### The Drude plasma energy of crystals of the CsCl type: a screening

The task: among 8 crystals of the CsCl type, find a crystal with a Drude plasma energy of 7.535 eV, within 0.200 eV. VASP with LAK calculates one candidate after another.

The table below lists the volume per atom of every candidate, taken from earlier calculations.

| candidate | volume per atom (Å³) |
|---|---|
| RuSi | 12.58 |
| VMo | 14.94 |
| VW | 14.85 |
| TiFe | 13.31 |
| AlCo | 11.55 |
| AlCu | 13.30 |
| OsSi | 12.78 |
| VRe | 14.21 |

To choose among the candidates, the search uses what earlier results show for crystals of the CsCl type, namely that a larger volume per atom mostly comes with a higher Drude plasma energy.

Starting with TiFe, we find a Drude plasma energy of 3.156 eV. This is too low, so the next candidate has a larger volume per atom: VMo, with 14.94 Å³. It gives 7.421 eV. This crystal is therefore the one the search looks for.